For AlP (zinc blende), the mean nearest-neighbour distance should reach 2.4027 Å, give or take 0.0008 Å. The setting varied is the pressure, and each run uses GFN1-xTB in tblite. Runs are available only at the following settings: 0, 0.5, 1 and 1.5 GPa.

A first run at 0 GPa yields 2.4082 Å. So far the result is too high. It is known that pressure usually brings the atoms closer together, which points the search toward 1 GPa. That run gives 2.3969 Å. A linear estimate based on the last two runs suggests 0.49 GPa. Since 0.5 GPa is the nearest setting available, that is where the next run goes. It gives 2.4024 Å. That is within the tolerance of the target, so the search ends after three runs in total.